This search covers 11 films that contain oxygen. The goal is a band gap of 2.68 eV within 0.10 eV, and we calculate candidates one at a time using PBE in GPAW. Earlier calculations give the mean nearest-neighbour distance of each candidate, listed below.

| candidate | crystal structure | film | mean nearest-neighbour distance (Å) |
|---|---|---|---|
| TaNb3O8(010) | Cmmm | 7.0 Å | 1.95 |
| SrMgFeO4(001) | – | 12 Å, Mg at the surface | 2.02 |
| MgTi2O5(001) | Cmcm | 5.1 Å | 1.83 |
| InBiO3(100) | Pnma | 9.1 Å | 2.15 |
| ScAl3O6(10-10) | P-3m1 | 10.9 Å | 1.88 |
| ZrHf2TiO8(010) | Cmm2 | 10.2 Å | 1.99 |
| NaCoO2(11-20) | P6_3/mmc | 4.4 Å | 1.95 |
| ZnWO4(001) | P2/c | 7.5 Å | 1.84 |
| TiO2(010) | Pnma | 9.4 Å | 1.83 |
| Mg2ZnO3(001) | Immm | 13.6 Å | 2.08 |
| RbClO3(11-20) | R3m | 9.1 Å | 1.81 |

Among films that contain oxygen, a larger mean nearest-neighbour distance has mostly gone with a smaller band gap in earlier results. We use that to guide the choice.

1. Our first calculation is for SrMgFeO4(001) and gives 0.00 eV.
2. Below the target. MgTi2O5(001) has a smaller mean nearest-neighbour distance, 1.83 Å, and gives 2.75 eV.

This is the crystal we were looking for, so the search stops here.